Finding the biaxial strain in the (001) plane at which Mg2CdHgTe4 (Cm) reaches a target in-plane stress

For Mg2CdHgTe4 (Cm), the biaxial strain in the (001) plane is sought at which the in-plane stress comes to -0.8 GPa, with a tolerance of 0.1 GPa. Each run is a MACE-MPA-0 calculation in MACE. Calculations are available only at -1.5, -0.75, +0.75 and +1.5 %.

Beginning at +1.5 %, the calculation returns 0.7 GPa.

So far the value is too high. It is known that more stretching needs more tensile stress. The next run accordingly used +0.75 % and obtained 0.3 GPa.

A straight line through the previous two results crosses the target at about -1.31 %. Taking the nearest available setting, -1.5 %, yields -0.7 GPa.

This lies within the tolerance, and the search ends after three runs.